**Candidate crystals of space group P-3m1 for a prescribed elastic constant C13**

The question is which of 14 crystals of space group P-3m1 has an elastic constant C13 of 36.4 GPa, to within 3.0 GPa. Candidates are calculated one after the other with PBEsol in Quantum ESPRESSO. The table below lists the mean nearest-neighbour distance for each candidate. These values come from earlier calculations.

```
candidate   mean nearest-neighbour distance (Å)
Li6I3N                                     2.46
HfTaC2                                     2.29
MgZn2P2                                    2.46
SrCa2As2                                   2.97
Sn3Te2S                                    3.01
Y2AlN3                                     2.28
La2SeO2                                    2.53
Sc2Ga3InN6                                 2.17
La2SO2                                     2.52
SrAl2Si2                                   2.64
AlInCu2O4                                  1.89
Cd2HgF6                                    2.33
CdPb2Se3                                   2.93
SrZn2N2                                    2.21
```

Earlier work on crystals of space group P-3m1 links the mean nearest-neighbour distance to the elastic constant C13 inversely. Where the mean nearest-neighbour distance is larger, the elastic constant C13 mostly falls. This guides the selection.

1. For the first candidate, Y2AlN3, the elastic constant C13 is 96.7 GPa.
2. The target lies below this value. The next crystal should have a larger mean nearest-neighbour distance, and CdPb2Se3, at 2.93 Å, is chosen. Its result is 47.8 GPa.
3. The value exceeds the target, so the search moves to a larger mean nearest-neighbour distance. The next candidate, Sn3Te2S, has 3.01 Å. It yields 39.1 GPa.

With this result the sought crystal is found. The search is complete.